For GaInP2 (P-4m2), I look for the strain along [001] under uniaxial stress at which the transverse strain comes to -0.169 %, within 0.030 %, using PBEsol in Quantum ESPRESSO. I can run the calculations at -1, -0.5, +0.5 and +1 % and at no other settings.

The first run, at +1 %, gives -0.336 %.

At this point the result is too low, and a crystal that is stretched in one direction usually shrinks across it. That points to +0.5 %, and the run there gives -0.169 %.

This lies within the tolerance, so I stop the search.